# Finding the biaxial strain in its plane that gives GeSe (single layer) a wanted minimum direct gap

At which biaxial strain in its plane does GeSe (single layer) have a minimum direct gap of 1.099 eV, within 0.010 eV? To find out, we run PW91 calculations in GPAW 26.7.0 at several settings. Here the available settings are -0.8, 0, +0.8 and +1.6 %, and results exist for no others.

The first run, at +1.6 %, gives 1.243 eV.

We started at one end of the available settings, and the value there is too high. Only the settings on the opposite side can help, so the next run uses 0 % and yields 1.136 eV.

A linear estimate based on the last two runs gives about -0.55 %. The nearest possible setting, -0.8 %, yields 1.079 eV.

Although 1.099 eV falls between the results for the neighbouring settings -0.8 % and 0 %, neither of them comes within the tolerance, so the search ends without a match. Of the two, -0.8 % comes closest with 1.079 eV, and interpolating linearly between them puts the target near -0.52 %.